The question here is at which strain along [0001] under uniaxial stress the volume per atom of WSiSnO6 (R3) reaches 13.529 Å³, within 0.006 Å³. I answered it with PET-OMat-S calculations in UPET 0.3.1. We were limited to runs at 0, +0.5, +1 and +1.5 %.

I started at 0 %. This gives 13.454 Å³.

So far the result is too low. Since stretching a crystal usually gives it more volume, the next setting should be +1 %. The run with +1 % gives 13.533 Å³.

This value is close enough to 13.529 Å³. No further runs are needed.